Which biaxial strain in the (110) plane brings the density of GaNi4CuSe8 (F-43m) to 6.074 g/cm³ within 0.010 g/cm³? Runs with MACE-MPA-0 in MACE answer this. We can only run the calculations at -1.5, -0.75, 0, +0.75 and +1.5 %.

The first run, at 0 %, gives 6.173 g/cm³. The current value is too high, and stretching a crystal usually lowers its density. We therefore try +0.75 % and get 6.122 g/cm³. A straight line through the last two runs reaches the target near +1.46 %. The closest available setting is +1.5 %, which gives 6.075 g/cm³. This is within the tolerance, so the search ends.